The question is which of 10 crystals that contain calcium has a mean nearest-neighbour distance of 2.40 Å, within 0.03 Å. The mean nearest-neighbour distance is calculated for one candidate at a time with vdW-DF-cx in SIESTA.

For all candidates the mean atomic mass is known in advance:

| candidate | structure | mean atomic mass (u) |
|---|---|---|
| CaZnTeSe | R3m | 78.0 |
| CaH2O2 | P-3m1 | 14.8 |
| CaPd2 | cubic Laves | 84.3 |
| CaLi4CdSn2 | R-3m | 52.2 |
| CaLi4HgSn2 | R-3m | 63.2 |
| CaLi4ZnSn2 | R-3m | 46.3 |
| Ca2TaAlO6 | P4/mmm | 38.4 |
| Ca2GaCuTe4 | I-42m | 90.5 |
| Sr2CaWO6 | Fm-3m | 49.5 |
| Ca2N | R-3m | 31.4 |

Earlier results for crystals that contain calcium show that those with a higher mean atomic mass mostly have a larger mean nearest-neighbour distance. This guides the choice of the next candidate.

The first candidate is CaZnTeSe, and its mean nearest-neighbour distance comes out as 2.60 Å. That is too high, so the next candidate should have a lower mean atomic mass: CaLi4HgSn2, with 63.2 u. It gives 2.82 Å. The result for CaLi4HgSn2 moved away from the target, against the rule of thumb, so mean atomic mass is not all that matters. The search continues. Since the value is too high, a lower mean atomic mass is needed. CaLi4ZnSn2 has 46.3 u and gives 2.78 Å. Too high, so I pick Ca2N, whose mean atomic mass is lower at 31.4 u. Its result is 2.41 Å. With this, the crystal that meets the target of 2.40 Å is found, and the search ends.